A value of the biaxial strain in the (001) plane is looked for at which the density of Ba2LaNbO6 (C2/m) lies within 0.010 g/cm³ of 6.397 g/cm³. The calculations are done in the unnamed plane-wave code with PBEsol. Calculations can be run only at the following settings: -3.6, -2.4, -1.2 and 0 %.

At 0 %, the first run gives 6.325 g/cm³.

So far the result is too low. It is known that stretching a crystal usually lowers its density. Accordingly, -1.2 % is tried next, and 6.399 g/cm³ is obtained.

With 6.399 g/cm³ at -1.2 %, the target of 6.397 g/cm³ is met, after two runs in total.